At which biaxial strain in the (100) plane does Al2Ga2SnO8 (C2/m) attain a band gap of 3.591 eV, to within 0.020 eV? This was determined from r2SCAN calculations performed with the unnamed plane-wave code. Calculations are available only at the following settings: -1, 0, +1 and +2 %.

An initial calculation at 0 % yields 3.725 eV.

This is too high, and since the direction of change is not yet known, a second run was made at +2 %. It gives 3.435 eV.

From a linear estimate based on the last two runs, the target should be reached near +0.9 %. The run at +1 %, the nearest available setting, gives 3.582 eV.

The result is within the tolerance, so no further runs were required.